## Gd2Sn2O7 (Fd-3m): finding the biaxial strain in the (001) plane that gives a target density

At which biaxial strain in the (001) plane does the density of Gd2Sn2O7 (Fd-3m) come to 7.60 g/cm³, within 0.02 g/cm³? We answered this with PBE calculations in VASP 6.6.1. Only -4.5, -3, -1.5 and 0 % are available as settings for the runs.

A first calculation at 0 % yields 7.44 g/cm³.

It is known that stretching a crystal usually lowers its density. The result so far was too low, so the next setting was -1.5 %. This gave 7.59 g/cm³. This lies within the tolerance, which ends the search after two runs.